# Searching crystals that contain scandium for a target density

We look for a crystal among 14 crystals that contain scandium with a density of 4.5 g/cm³. A result within 0.2 g/cm³ counts. Each candidate is calculated on its own with PBE in SIESTA 5.4.2.

The following table lists the mean atomic mass of the candidates, which is already known.

| candidate | mean atomic mass (u) |
|---|---|
| Sc2CN (P4/mmm) | 28.98 |
| K2ScAuCl6 (Fm-3m) | 53.28 |
| ScH2F (P4/mmm) | 16.49 |
| ScIn3N4 (Pm-3m) | 55.68 |
| Mg2ScTaO6 (Pmm2) | 37.05 |
| ScSn2BiO6 (Imm2) | 58.73 |
| La2ScAlO6 (I4/m) | 44.58 |
| ScPd3 (Cu3Au type) | 91.05 |
| ScIn3 (Cu3Au type) | 97.35 |
| Sc3AlGa2N6 (Cm) | 32.11 |
| Sc4Se3O3 (R32) | 46.47 |
| La2YScO6 (Pm) | 50.77 |
| ScInN2 (C2/m) | 46.95 |
| Sc2Zn4CoPb4 (Pmm2) | 112.65 |

For crystals that contain scandium, earlier results show that the mean atomic mass and the density mostly rise together. So a higher mean atomic mass points to a higher density. I chose candidates with this in mind.

We start with ScH2F. The result is 1.8 g/cm³. That value is too low. We move to a higher mean atomic mass and take La2YScO6, whose mean atomic mass is 50.77 u. The result is 5.0 g/cm³. From the last two results, a straight line suggests a mean atomic mass near 45.41 u. We take La2ScAlO6, whose mean atomic mass is 44.58 u. The result is 6.0 g/cm³. For La2ScAlO6, the result went the wrong way. The rule of thumb does not hold here. The mean atomic mass alone does not decide the result. The search goes on. Since the result is too high, we look for a lower mean atomic mass. Sc2CN has 28.98 u. Its result is 4.0 g/cm³. A straight line through the last two results puts the target at a mean atomic mass of about 32.88 u. Of the crystals left, Sc3AlGa2N6 comes closest, at 32.11 u. It gives 4.1 g/cm³. The value is too low, so the next crystal needs a higher mean atomic mass. We try Mg2ScTaO6 (37.05 u) and get 4.4 g/cm³. This result is within the tolerance, so the search is over. This is the crystal we wanted.